# The biaxial strain in the (001) plane at which GaInP2 (P-4m2) reaches the density I was after

My question here is simple: what biaxial strain in the (001) plane brings the density of GaInP2 (P-4m2) to 4.537 g/cm³, give or take 0.009 g/cm³? To find out, I ran PBEsol calculations in Quantum ESPRESSO 7.5. Only the following settings could be computed: -2, -1, 0, +1 and +2 %.

I began with -1 %, which gives 4.562 g/cm³. So far the value was too high. It is well established that stretching a crystal usually lowers its density, so the next setting to try was 0 %, and it gave 4.515 g/cm³. Neither -1 % nor 0 % comes close enough, even though these neighbouring settings bracket the target of 4.537 g/cm³. Of the two, 0 % gets nearer, with 4.515 g/cm³. Drawing a straight line between their results, I estimate the target would be reached at about -0.5 %.